Here we search for the pressure at which the lattice parameter c of MgZnCd2S4 (Pmmm) equals 7.3368 Å to within 0.0100 Å, using SevenNet-0 in SevenNet. We can only run the calculation at 0, 3, 6 and 9 GPa.

The starting point is 3 GPa, with a result of 7.4874 Å. With the value too high at this point, the physics helps: pressure usually shortens the lattice parameters. Following that, the next setting is 6 GPa, which gave 7.4097 Å. A linear estimate based on the last two runs gives about 8.8 GPa. The closest available choice is 9 GPa, which yields 7.3423 Å. That is inside the tolerance for a target of 7.3368 Å, so we stop after three runs.